Which of these 8 crystals of three elements has a band gap of 4.1 eV, give or take 0.2 eV? One candidate at a time, LAK calculations in VASP 6.6.1 answer that. Before these runs, all structures were relaxed with PBE. Each candidate's mean atomic mass is already available and listed here.

| candidate | mean atomic mass (u) |
|---|---|
| YRu2P2 (I4/mmm) | 70.6 |
| Sc3InO6 (Cm) | 34.6 |
| InAlN2 (Pna2_1) | 42.5 |
| GePb3C2 (P3m1) | 119.7 |
| Si2Ge3Sn7 (P3m1) | 92.1 |
| LiSbTe2 (R-3m) | 96.0 |
| TiWO5 (Amm2) | 44.5 |
| SrHfO3 (cubic perovskite) | 62.8 |

To pick the next candidate, it helps that earlier results for crystals of three elements show the band gap mostly falling as the mean atomic mass rises: a higher mean atomic mass tends to mean a smaller band gap. The first candidate is TiWO5, and its band gap comes out as 0.0 eV. With the last result too low, Sc3InO6 follows (mean atomic mass 34.6 u, which is lower), and it gives 4.2 eV. With that, the search is over, since this crystal meets the target within tolerance.